This search covers 8 crystals that contain oxygen. The goal is a minimum direct gap of 3.54 eV within 0.09 eV, and candidates are calculated one after another using G0W0@PBE in ABINIT. Keep in mind that the geometries come from an earlier relaxation with PBE. Each candidate's mean atomic mass is known beforehand and appears in the table below.

<table>
<tr><th>candidate</th><th>structure</th><th>mean atomic mass (u)</th></tr>
<tr><td>TiO2</td><td>Fd-3m</td><td>26.62</td></tr>
<tr><td>LaNbO4</td><td>P-4m2</td><td>49.30</td></tr>
<tr><td>ScNbO4</td><td>P-4m2</td><td>33.64</td></tr>
<tr><td>YNbO4</td><td>P-4m2</td><td>40.97</td></tr>
<tr><td>KNO3</td><td>R3m</td><td>20.22</td></tr>
<tr><td>MgZnO2</td><td>P-4m2</td><td>30.42</td></tr>
<tr><td>ZrHfO4</td><td>P4/mmm</td><td>55.62</td></tr>
<tr><td>YNbO4</td><td>Cmmm</td><td>40.97</td></tr>
</table>

We rely on a trend seen earlier for crystals that contain oxygen: where the mean atomic mass is higher, the minimum direct gap is mostly smaller. This helps decide which candidate comes next.

We start with ScNbO4. It gives 3.10 eV. To bring the value up toward the target, we try a lower mean atomic mass. MgZnO2, at 30.42 u, gives 3.50 eV. This crystal falls within the tolerance of the target, so the search ends with it.